Using VASP 6.6.1 with PBEsol, I looked for the biaxial strain in the (001) plane at which the strain normal to the plane of HgCdSe2 (P-4m2) came to -1.50 %, allowing a deviation of 0.20 %. The set of settings open to calculation was -1, -0.5, +0.5 and +1 %, and nothing else.

The starting point was +0.5 %, and the run there gave -0.80 %.

With the result too high, I used the fact that a crystal that is stretched in a plane usually gets thinner across it to pick the side of the next step. +1 % gave -1.57 %. The result was within the tolerance, which ended the search after two runs.